The minimum direct gap of WMoTe4 (P-6m2) is to be brought to 1.56 eV, within 0.01 eV, by choosing the biaxial strain in the (0001) plane. The calculations use GPAW with HSE06@PBE. Before these calculations, the structures were relaxed with rev-vdW-DF2. Calculations can be done at -1.5, -1, -0.5 and 0 % and at no other setting.

The first run, at 0 %, gives 1.47 eV.

A value that is too low at the outermost setting leaves a single direction open. The search therefore continues with −0.5 % and obtains 1.51 eV.

A linear estimate from the last two runs puts the target at about −1.12 %. The nearest available setting, −1 %, gives 1.56 eV.

This is within the tolerance, and the search ends.